The uniaxial strain along x required for K3Sb (P6_3/mmc) to have a volume per atom of 41.4 Å³, within a tolerance of 0.1 Å³, is found through a series of PBEsol calculations in the unnamed code. Calculations are available only at the settings -3, -2.25, -1.5, -0.75 and 0 %.

The first run, at -1.5 %, gives 41.2 Å³. The value obtained so far is too low. Since stretching a crystal usually gives it more volume, the next run uses 0 %, which gives 41.8 Å³. By a linear estimate through the last two points, the target lies at about -1.00 %. The next run therefore uses -0.75 % and gives 41.5 Å³. This is within the tolerance, and the search ends after three runs.